## A search over the biaxial strain in the (0001) plane for a target density of BaMg2Bi2 (P-3m1)

At which biaxial strain in the (0001) plane does BaMg2Bi2 (P-3m1) attain a density of 5.71 g/cm³ within 0.02 g/cm³? I address this question with PBE in GPAW 26.7.0. Calculations were feasible at -3, -1.5, 0, +1.5 and +3 % and at no other setting.

I start at 0 % and obtain 5.75 g/cm³.

At this point my result was too high. It is known that stretching a crystal usually lowers its density, so the next setting I chose was +1.5 %, and it yielded 5.63 g/cm³.

Neither 0 % nor +1.5 % reaches 5.71 g/cm³ within the tolerance, although these neighbouring settings enclose it. I therefore report 0 %, whose result of 5.75 g/cm³ is the closest. From a linear interpolation between the two results, the target would be met at about +0.5 %.